## Finding the biaxial strain in the (0001) plane at which MgZn4O5 (R3m) reaches a target mean nearest-neighbour distance

At which biaxial strain in the (0001) plane the mean nearest-neighbour distance of MgZn4O5 (R3m) comes to 1.9719 Å, within 0.0010 Å, is settled here by calculations with rigid-ion Morse in LAMMPS. Within this work, runs are possible at -1.5, 0, +1.5 and +3 % and at no other settings.

A first run is made at +3 % and gives 1.9785 Å. It is known that stretching a crystal usually moves its atoms apart. With the present value too high, the next run therefore uses +1.5 %, which yields 1.9718 Å. The tolerance is satisfied at this point, which concludes the search. An interpolation between the runs puts exactly 1.9719 Å at about +1.52 %.